One at a time, 15 crystals of four elements are calculated with PW91 in SIESTA until one reaches a band gap of 1.24 eV, within 0.10 eV. The geometries used here were relaxed with PBE in an earlier step.

Known mean atomic masses of the candidates:

```json
[
  {"candidate": "Sc2AlInO6", "structure": "R3", "mean atomic mass (u)": 32.8},
  {"candidate": "La2ScTiO6", "structure": "P4/mmm", "mean atomic mass (u)": 46.7},
  {"candidate": "Li2SbOF5", "structure": "P3_1", "mean atomic mass (u)": 27.4},
  {"candidate": "Cs4PtRhF12", "structure": "P-3m1", "mean atomic mass (u)": 58.8},
  {"candidate": "TiFe2PbO6", "structure": "R3", "mean atomic mass (u)": 46.3},
  {"candidate": "Zn3AlPt3Ge", "structure": "Amm2", "mean atomic mass (u)": 110.1},
  {"candidate": "HfTiV2O8", "structure": "P2", "mean atomic mass (u)": 38.0},
  {"candidate": "BaCaZr2O6", "structure": "P4/mmm", "mean atomic mass (u)": 45.6},
  {"candidate": "In4Ni6CuPd", "structure": "Pmm2", "mean atomic mass (u)": 81.8},
  {"candidate": "AlGaBP3", "structure": "C222_1", "mean atomic mass (u)": 33.4},
  {"candidate": "AlGa2SbP2", "structure": "P3m1", "mean atomic mass (u)": 58.4},
  {"candidate": "AlGaIn2P4", "structure": "Pc", "mean atomic mass (u)": 56.3},
  {"candidate": "La2TiFeO6", "structure": "P4/mmm", "mean atomic mass (u)": 47.8},
  {"candidate": "Li2NbBiO6", "structure": "R3", "mean atomic mass (u)": 41.2},
  {"candidate": "Zn4Cd4Te7S", "structure": "Cm", "mean atomic mass (u)": 102.3}
]
```

In earlier results for crystals of four elements, those with a higher mean atomic mass mostly have a smaller band gap. The choice of candidate follows this trend. The search starts with Li2SbOF5, which gives 2.40 eV. Too high, so the search moves to a higher mean atomic mass and takes La2TiFeO6 (47.8 u), which yields 0.00 eV. Drawing a straight line through the two latest points gives a mean atomic mass near 37.3 u, so HfTiV2O8 (38.0 u) is next. It gives 0.00 eV. Too low, so the search moves to a lower mean atomic mass and takes Sc2AlInO6 (32.8 u), which yields 3.59 eV. A straight line through the last two results puts the target at a mean atomic mass of about 36.2 u. Of the remaining candidates, AlGaBP3 comes nearest, at 33.4 u, and gives 1.26 eV. That matches the target of 1.24 eV, so this is the crystal sought. The search ends after five runs.